Our task is to find the strain along [0001] under uniaxial stress for which the transverse strain of GaN (wurtzite) comes to 0.17 %, allowing a deviation of 0.03 %. The calculations are done with optB88-vdW in VASP. Runs were not possible at arbitrary settings. We could use -1.6, -0.8, +0.8 and +1.6 % and no others.

The first run, at -1.6 %, gives 0.31 %. The result so far is too high. Since a crystal that is stretched in one direction usually shrinks across it, the next setting should lie on the side that corrects this, so we ran -0.8 %, which gave 0.15 %. That is close enough to the target of 0.17 %, and no further runs were needed. In total the search took two runs.